# Screening crystals of space group P2_1/c by band gap

Among 10 crystals of space group P2_1/c, we look for one with a band gap of 5.3 eV within 0.2 eV, calculating the band gap with PBE in VASP for one candidate at a time. For the structures, we rely on a prior relaxation with PBEsol. The mean atomic mass of each candidate is already known and appears in the following table.

| candidate | mean atomic mass (u) |
|---|---|
| ZrSe2 | 83.1 |
| PdPtTe4 | 135.3 |
| La2YScO6 | 50.8 |
| La2ScInO6 | 53.4 |
| TaRuO4 | 57.7 |
| ZrS2 | 51.8 |
| ZrO2 | 41.1 |
| TaIrO4 | 72.9 |
| CaMgO4 | 21.4 |
| MgAlPO5 | 20.3 |

The choice follows a trend from earlier results for crystals of space group P2_1/c: where the mean atomic mass is higher, the band gap is mostly smaller.

Our first calculation, for ZrS2, gives a band gap of 0.6 eV. Since the result is too low, the next candidate has a lower mean atomic mass. We choose MgAlPO5 (20.3 u) and obtain 5.2 eV. With this value within the tolerance, the search has found its crystal after two runs.